We determine the pressure at which the Drude plasma energy of Ru (hcp) reaches 9.270 eV within 0.020 eV, using r2SCAN calculations in the unnamed code. Calculations are available only at the following settings: 0, 4, 8, 12 and 16 GPa.

The first run, at 0 GPa, gives 8.988 eV. An extreme setting was tried first. Its result was too low, which leaves only the settings on one side of it. Of these, 4 GPa is run next and gives 9.089 eV. Taking the last two results as linear gives about 11.2 GPa for the target. The nearest available setting is 12 GPa, with 9.279 eV. This lies within the tolerance, and the search ends.